At which pressure does the minimum direct gap of Zn2Al2O5 (P6_3/mmc) come to 2.37 eV, within 0.01 eV? I tried to answer this with PBEsol+D3(BJ) calculations in SIESTA. The settings available to me were limited to 0, 4, 8 and 12 GPa.

The first calculation, at 0 GPa, comes out at 2.29 eV. Because I had started at an extreme setting and fallen short, there was only one direction left to go. I moved to 4 GPa and obtained 2.36 eV. This falls within the tolerance, and I stopped there.